# Locating a prescribed band gap within crystals that contain fluorine

This search runs through 9 crystals that contain fluorine one at a time, calculating the band gap with HSE06@PBE in GPAW 26.7.0, until one gives 8.5 eV within 0.2 eV. Before these calculations, all structures had been relaxed with PBE. The mean atomic mass of every candidate is already known and is listed below.

| candidate | structure | mean atomic mass (u) |
|---|---|---|
| Na3LiF4 | Pm-3m | 19.0 |
| Ca3MgF8 | Cmmm | 24.7 |
| HfSn3F10 | Pmmm | 51.8 |
| Cs2PdI2F4 | C2/m | 78.0 |
| LiZnF3 | Cmcm | 25.9 |
| CaMgF4 | Cmc2_1 | 23.4 |
| Cs2Pb2I3F3 | Pmm2 | 111.8 |
| Cs3RbF4 | Cmmm | 70.0 |
| CsCaF3 | cubic perovskite | 46.0 |

The search is guided by earlier results for crystals that contain fluorine, in which a higher mean atomic mass mostly came with a smaller band gap. For Cs2PdI2F4, the first candidate, the band gap is 1.3 eV. Too low. A crystal with a lower mean atomic mass is chosen, CaMgF4 (23.4 u), and gives 8.8 eV. Linear estimate from the last two results: a mean atomic mass of about 25.6 u. The closest remaining candidate is LiZnF3, at 25.9 u. Result: 6.8 eV. Below target, so the next candidate is Ca3MgF8, with a lower mean atomic mass of 24.7 u. It gives 8.6 eV. With this result inside the tolerance, the crystal is identified and the search is complete after four runs.